Task: which of 8 crystals with the half-Heusler structure that contain germanium has a maximum zone-centre phonon frequency without LO shift of 203.2 cm⁻¹, within 2.0 cm⁻¹? We calculate the maximum zone-centre phonon frequency without LO shift with PET-MAD-S 1.6 in UPET, one candidate at a time. Earlier calculations give the mean nearest-neighbour distance of each candidate. The table lists them.

```
candidate  mean nearest-neighbour distance (Å)
ScHgGe                                  2.7941
YPdGe                                   2.7687
ScTlGe                                  2.9184
TiPtGe                                  2.5759
ScInGe                                  2.8699
ZrPtGe                                  2.6733
HfPtGe                                  2.6507
TaIrGe                                  2.5960
```

Earlier results for crystals with the half-Heusler structure that contain germanium show a pattern. Those with a larger mean nearest-neighbour distance mostly have a lower maximum zone-centre phonon frequency without LO shift. This guides our choice.

First we calculate TiPtGe. Its maximum zone-centre phonon frequency without LO shift is 249.2 cm⁻¹. The value is above the target. So the next crystal should have a larger mean nearest-neighbour distance. YPdGe has 2.7687 Å, and it gives 178.9 cm⁻¹. The linear estimate for the mean nearest-neighbour distance is about 2.7021 Å. No crystal left matches it exactly. ZrPtGe comes closest with 2.6733 Å and gives 203.4 cm⁻¹. The search ends here, after three runs. This is the crystal we looked for.